**Screening crystals of three elements for a target bulk modulus**

Which of 11 crystals of three elements has a bulk modulus of 53.1 GPa within 3.0 GPa? Candidates calculated in turn with LDA using CP2K. Candidates with their mean nearest-neighbour distance, as calculated before:

```
candidate         mean nearest-neighbour distance (Å)
Al4As3P (Pm-3m)                                 2.582
Al5As2P3 (I-4m2)                                2.375
InAlSb2 (P-4m2)                                 2.689
Cd2SeS (P4/mmm)                                 2.745
NaGaTe2 (I4/mcm)                                2.817
GeSn2Se6 (P-31m)                                2.596
GaInP2 (P3m1)                                   2.404
Cr3GaP (Pm-3m)                                  2.269
Tl2BiSb (P4/mmm)                                3.308
CsLaTe2 (R-3m)                                  3.336
MoSnSe4 (P2/m)                                  2.549
```

Among crystals of three elements, those with a larger mean nearest-neighbour distance have mostly had a lower bulk modulus in earlier results, so the search uses mean nearest-neighbour distance as a guide.

1. Cr3GaP first. Result 117.3 GPa.
2. Above target, so larger mean nearest-neighbour distance next: NaGaTe2, mean nearest-neighbour distance 2.817 Å, gives 28.8 GPa.
3. Linear estimate puts the mean nearest-neighbour distance at about 2.667 Å, so InAlSb2 (2.689 Å) is next. It gives 51.5 GPa.

This crystal fits. No further candidates checked.